Target lattice parameter c for Mg2Zn3O5 (Imm2): search over share of Zn replaced by Cd

At which share of Zn replaced by Cd does the lattice parameter c of Mg2Zn3O5 (Imm2) come to 4.564 Å, within 0.020 Å? Calculations with PBEsol in Quantum ESPRESSO are used to answer this. Calculations are available only at the following settings: 0, 33.3, 66.7 and 100 %.

Starting at 66.7 %, the calculation returns 4.770 Å. Too high so far. The direction cannot be inferred from a single run, so the next run is at 0 %, with a result of 4.511 Å. Since the results at 0 % and 66.7 % bracket the target, a run is made at 33.3 %, which lies between them. It gives 4.608 Å. Neither 0 % nor 33.3 % gives a result within the tolerance of the target value, although the target of 4.564 Å lies between their results and no setting lies between them. The best available result is 4.608 Å, at 33.3 %. By linear interpolation, the target would be reached near 18 %.